**Screening crystals that contain magnesium by density**

Which of 14 crystals that contain magnesium has a density of 4.180 g/cm³, within 0.100 g/cm³? We calculate the density for one candidate at a time, with PBEsol in VASP 6.6.1. For all candidates the mean atomic mass is known in advance. Here it is:

| candidate | structure | mean atomic mass (u) |
|---|---|---|
| Mg4H7F | Imm2 | 10.27 |
| Mg2B | antifluorite | 19.81 |
| MgPbS3 | cubic perovskite | 65.54 |
| MgCd | P4/mmm | 68.36 |
| Mg2BeS3 | P-6m2 | 25.63 |
| MgSe | wurtzite | 51.64 |
| MgS | I4mm | 28.18 |
| Mg2BeN2 | P-3m1 | 17.13 |
| CsMg3 | Pmm2 | 51.46 |
| MgO | P-1 | 20.15 |
| MgH2 | Pnnm | 8.77 |
| KMgI3 | P1 | 88.82 |
| MgH2 | CdI2 type | 8.77 |
| Mg2NCl | R-3m | 24.52 |

Earlier results for crystals that contain magnesium show that those with a higher mean atomic mass mostly have a higher density. We use this to guide the choice.

1. We start with MgH2 (CdI2 type). The result is 1.288 g/cm³.
2. Too low. MgCd has a higher mean atomic mass, 68.36 u. Its result is 5.500 g/cm³.
3. The linear estimate gives a mean atomic mass of about 49.69 u. Of the crystals left, CsMg3 lies nearest, at 51.46 u. We get 2.376 g/cm³.
4. A straight line through the last two results puts the target at a mean atomic mass of about 61.22 u. MgPbS3 comes nearest among those left, with 65.54 u. It gives 4.141 g/cm³.

So this crystal is the one we want. The search ends.